The question is which biaxial strain in the (0001) plane gives FeNi2TeO6 (R3) a density of 5.881 g/cm³, to within 0.010 g/cm³, and it is answered by PBE calculations in VASP. Calculations are available only at -2, -1, 0, +1 and +2 %, so the answer has to be chosen from among these settings.

We begin at 0 % and obtain 5.998 g/cm³.

The result up to now is too high. It is known that stretching a crystal usually lowers its density, so the setting should be changed in that sense, and we therefore try +2 %, obtaining 5.878 g/cm³.

This meets the target of 5.881 g/cm³ within the tolerance, which ends the search.